The aim is to find, among 12 crystals that contain potassium, a crystal with a band gap of 2.505 eV, to within 0.200 eV. Each candidate is calculated in turn with r2SCAN in VASP 6.6.1. Structures had been relaxed with PBEsol prior to these runs.

The table shows the mean atomic mass, which is known for all candidates.

| candidate | structure | mean atomic mass (u) |
|---|---|---|
| KAgB2H8 | P3m1 | 15 |
| KInTe2 | I4/mcm | 102 |
| K3AuGe4 | Pmmn | 76 |
| KIO4 | I4_1/a | 38 |
| KNa5Au2O2 | I4/mmm | 58 |
| K2NaAlF6 | Fm-3m | 24 |
| KClO3 | Pnma | 25 |
| K2ZrWSe6 | P4/mmm | 83 |
| KHf2BiO6 | P4/mmm | 70 |
| K5NaAu2O2 | I4/mmm | 64 |
| KLuIrO4 | I4mm | 67 |
| KSnS2 | R-3m | 55 |

Earlier results for crystals that contain potassium show that those with a higher mean atomic mass mostly have a smaller band gap. I use this to guide the choice. First, K3AuGe4: 0.898 eV. The result is below the target. Next is KNa5Au2O2, whose mean atomic mass is lower at 58 u. It gives 1.203 eV. Below the target, so the next candidate should have a lower mean atomic mass. KIO4, at 38 u, gives 2.611 eV. This crystal meets the target, which ends the search after three runs.